Looking for the right Drude plasma energy among elemental crystals

Among 10 elemental crystals, the aim is one with a Drude plasma energy of 9.8 eV, give or take 0.1 eV. The Drude plasma energy is calculated with LDA in FLEUR for one candidate after another. The structures themselves come from an earlier relaxation with PBEsol.

As a starting point, here is the Fermi velocity of each candidate from earlier calculations.

| candidate | structure | mean Fermi velocity (×10⁵ m/s) |
|---|---|---|
| Rh | fcc | 6.267 |
| Li | bcc | 8.192 |
| Cu | fcc | 10.930 |
| Ag | fcc | 14.179 |
| Re | hcp | 5.646 |
| In | fcc | 14.398 |
| Hf | fcc | 4.828 |
| Re | fcc | 7.461 |
| In | hcp | 13.312 |
| Zr | fcc | 5.093 |

A useful pattern holds for elemental crystals in earlier results: a higher Fermi velocity mostly comes with a higher Drude plasma energy.

The first candidate is Cu, and its Drude plasma energy comes out as 9.1 eV. Below the target, then. Next in line is In (hcp), chosen for its higher Fermi velocity of 13.312 ×10⁵ m/s, and it gives 9.9 eV. This is the crystal the search was looking for, found after two runs.